Searching crystals that contain oxygen for a given band gap

The question is which of these 9 crystals that contain oxygen has a band gap of 6.7 eV, within 0.3 eV. The band gap is calculated with r2SCAN in VASP 6.6.1, one candidate at a time. Before these calculations, the structures had been relaxed with r2SCAN+D3(BJ). The table below gives the known mean atomic mass of each candidate.

| candidate | structure | mean atomic mass (u) |
|---|---|---|
| TiClO | Pmmn | 33.1 |
| As2PH5O10 | P-1 | 19.2 |
| Mg2SO4 | P2/c | 20.7 |
| Si2H2O3 | R-3 | 15.2 |
| Mg2CdSn5O8 | Pm | 55.2 |
| Hg2SO4 | P2/c | 71.0 |
| MgSn5O6 | P4mm | 59.5 |
| AlClO | Pmmn | 26.1 |
| MgSnO2 | P2_1/m | 43.8 |

The choice follows a trend seen in earlier results for crystals that contain oxygen: those with a higher mean atomic mass mostly have a smaller band gap.

1. For Hg2SO4, the first candidate, the result is 2.3 eV.
2. The result is below the target, so I moved to a crystal with a lower mean atomic mass, namely TiClO at 33.1 u. It gives 0.0 eV.
3. The result for TiClO moved away from the target, against the rule of thumb, so the mean atomic mass is not all that matters here. The search goes on. Since the value falls short, a candidate with a lower mean atomic mass comes next. That is As2PH5O10 (19.2 u), which gives 4.5 eV.
4. To bring the value up, the next candidate has a lower mean atomic mass: Si2H2O3 (15.2 u). The result is 6.9 eV.

That result is within the tolerance of the target, so this is the crystal the search was after.